This section looks among 8 point defects in crystals that contain sulfur for one whose change in volume per atom lies within 0.09 % of 2.42 %. Each candidate was calculated in turn with r2SCAN+rVV10 in the unnamed code. Earlier calculations give the distance to the site's neighbours for every candidate, as shown below.

| candidate | crystal structure | defect | mean distance to neighbours (Å) |
|---|---|---|---|
| GeSnS3 | P2_1/c | Br-doped, cell of 40 atoms | 2.6680 |
| InAgS2 | I-42d | Cd-doped, cell of 32 atoms | 2.5169 |
| Ni3Pb2S2 | R-3m | Ga-doped, cell of 28 atoms | 2.3568 |
| CdCuAgSiS4 | I-4 | Au-doped, cell of 32 atoms | 2.4950 |
| Cu3AsS4 | I-42m | Sn-doped, cell of 32 atoms | 2.4077 |
| Bi2Te2S | R-3m | As-doped, cell of 35 atoms | 2.7949 |
| SnS2 | P6_3mc | Hf-doped, cell of 24 atoms | 2.5650 |
| Ge8Se7S | Pm | Br-doped, cell of 32 atoms | 2.9007 |

For point defects in crystals that contain sulfur, earlier results indicate that the change in volume per atom is mostly smaller where the distance to the site's neighbours is larger. I chose the candidates accordingly. A first calculation for As-doped Bi2Te2S gave -1.84 %. This is too low, so I turned to a crystal with a smaller distance to the site's neighbours: Ga-doped Ni3Pb2S2, whose distance to the site's neighbours is 2.3568 Å. It gave 2.42 %. With this result inside the tolerance, this crystal is the one sought, found after two runs.